### Screening of crystals of three elements for a target density

Calculations with MACE-MPA-0 in MACE 0.3.16 are used to find, among 12 crystals of three elements, a crystal whose density equals 8.832 g/cm³ to within 0.200 g/cm³. Only one candidate is calculated at a time. The table below summarizes the mean atomic mass of each candidate, which does not need to be calculated.

```
candidate	structure	mean atomic mass (u)
YScO3	Pmn2_1	36.37
InNiAg	P3m1	93.79
Ga7SbAs8	Pm	75.57
HfSi4C5	I-4	35.09
HgSbTe2	P-6m2	144.39
HfMoSi	Pnma	100.84
SrPbP	P-6m2	108.60
MgCdO2	R3m	42.18
AlRuMo2	Heusler	79.99
Ti3WSi4	Pm	54.97
ZnCd3O4	Pm-3m	58.33
Ta3SbS10	P4mm	70.37
```

Among crystals of three elements, earlier results indicate that the density is mostly higher where the mean atomic mass is higher. This trend was used in selecting candidates.

Starting with InNiAg, a value of 9.418 g/cm³ is obtained. This result is too high, so a crystal with a lower mean atomic mass is taken next: AlRuMo2, with a mean atomic mass of 79.99 u. It gives 8.793 g/cm³. This is within the tolerance of the target, 8.832 g/cm³, and this crystal is therefore identified as the one sought. The search ended after two runs.